The task is to find the biaxial strain in the (11-20) plane at which the density of LiNiClO6 (P312) reaches 3.788 g/cm³, within 0.009 g/cm³. Calculations with PET-MAD-S 1.6 in UPET 0.3.1 answer it. Settings are fixed in advance. They are -1, 0, +1 and +2 %, and runs are possible at these only.

The opening run uses +2 %. It yields 3.734 g/cm³. So far the result is too low. Since stretching a crystal usually lowers its density, the search moves to +1 %. That run gives 3.793 g/cm³. That is close enough to 3.788 g/cm³. No further runs are needed. Interpolation between the runs puts exactly 3.788 g/cm³ at about +1.08 %.